We have 12 hafnium vacancies and want one whose defect formation energy is 2.0 eV, give or take 0.3 eV. We calculate the defect formation energy for one candidate after another with PET-OMAD-S in UPET. The table below collects the outward shift of the neighbours of each candidate, as earlier calculations give it.

| candidate | crystal structure | defect | mean outward shift of neighbours (Å) |
|---|---|---|---|
| HfTa3C4 | R-3m | Hf vacancy, cell of 31 atoms | 0.033 |
| SrHfRu2Si2 | P4mm | Hf vacancy, cell of 23 atoms | -0.013 |
| ScHf3Al12 | P4mm | Hf vacancy (site 2 of 3), cell of 31 atoms | -0.029 |
| HfTi3CN | Amm2 | Hf vacancy, cell of 23 atoms | 0.080 |
| ZrHf5C6 | C2/m | Hf vacancy (site 1 of 3), cell of 23 atoms | 0.098 |
| HfTiGa4 | I-4m2 | Hf vacancy, cell of 23 atoms | -0.072 |
| Hf2Au | I4/mmm | Hf vacancy, −0.75% biaxial strain in the (001) plane, cell of 26 atoms | -0.005 |
| HfMoN2 | P-6m2 | Hf vacancy, cell of 31 atoms | -0.045 |
| HfTa2NbC4 | Cmmm | Hf vacancy, cell of 31 atoms | -0.002 |
| ScHf2C3 | P-3m1 | Hf vacancy, cell of 23 atoms | 0.109 |
| Hf6C5 | C2/m | Hf vacancy (site 1 of 2), cell of 32 atoms | 0.102 |
| Zr3Hf2N5 | R-3m | Hf vacancy, cell of 29 atoms | 0.096 |

Here the outward shift of the neighbours helps us. For hafnium vacancies, earlier results show that a larger outward shift of the neighbours mostly means a higher defect formation energy, so we pick candidates accordingly.

First up is the Hf vacancy in ScHf2C3. It comes out at 9.8 eV.

That lands too high. We choose the Hf vacancy in HfTiGa4, which has a smaller outward shift of the neighbours of -0.072 Å, and get 2.1 eV.

That is the one we want, so we stop the search after two runs.